The transverse speed of sound of crystals of four elements and a search for a target value

We look for a transverse speed of sound of 2.4 km/s, within 0.1 km/s, among 12 crystals of four elements. The transverse speed of sound is calculated with PET-OMat-S in UPET, one candidate at a time.

The mean atomic mass is already known for every candidate. Here it is:

```
candidate            mean atomic mass (u)
La4AlFe3O12 (Im-3m)                    47
MnZnCd2O4 (P3m1)                       51
CaMnSeS (Cm)                           52
TiNb2Cu6Pt (P4mm)                      81
Mg2Cd2TeSe3 (Cm)                       80
ScAl2GaN4 (R-3m)                       28
Mg2Co3Ni3C2 (Pmmm)                     43
MnFe2Co7Pt2 (Pmm2)                     81
AlIrWMo (Pmmm)                        125
TiAlCoMo (F-43m)                       57
ErYZnCd (F-43m)                       108
La2AlRuO6 (R-3)                        50
```

We can lean on earlier results for crystals of four elements. In those, crystals with a higher mean atomic mass mostly had a lower transverse speed of sound. The choice follows this trend.

The first candidate is TiNb2Cu6Pt. Its transverse speed of sound comes out as 2.2 km/s. That is too low. So next we pick a crystal with a lower mean atomic mass: Mg2Cd2TeSe3, at 80 u. It gives 1.8 km/s. The rule of thumb fails for Mg2Cd2TeSe3. Its result is further from the target. Other things matter besides the mean atomic mass. We go on. We are below the target. So we look for a lower mean atomic mass. TiAlCoMo, at 57 u, gives 2.3 km/s. It meets the target within the tolerance. We have found our crystal.